Target: basal-plane product of resistivity and mean free path of YGa2 (P6/mmm) equal to 14.09 ×10⁻¹⁶ Ω m², tolerance 0.02 ×10⁻¹⁶ Ω m². Variable: pressure. Method: r2SCAN. Program: VASP. Runs are available only at the following settings: 0, 1, 2 and 4 GPa.

Starting at 0 GPa, the result is 14.34 ×10⁻¹⁶ Ω m². First run: boundary setting, value too high. Consequently only one direction is open. The next run, with 2 GPa, returns 14.10 ×10⁻¹⁶ Ω m². The tolerance is met. No further runs are made.